# Target mean nearest-neighbour distance of Bi4PClO4 (C2/m): scan over share of Bi replaced by Sb

The task was to find the share of Bi replaced by Sb at which the mean nearest-neighbour distance of Bi4PClO4 (C2/m) reached 2.343 Å, within 0.005 Å. This was answered with calculations using PBE in SIESTA. The available settings were 0, 25, 50, 75 and 100 %, and no runs were made at other values.

At 50 %, the first calculation gave 2.362 Å.

This came out too high, but one run alone did not show the direction, so a second run followed at 100 %, giving 2.333 Å.

The last two runs, joined by a straight line, pointed to about 83 %. The next run was therefore made at 75 %, the nearest available setting, and gave 2.358 Å.

The search ended without a match. Between 75 % and 100 %, which are neighbours among the available settings, the result crossed 2.343 Å, yet neither value was close enough. Of the two, 100 % was closer with 2.333 Å. Interpolating linearly gave an estimate of about 90 %.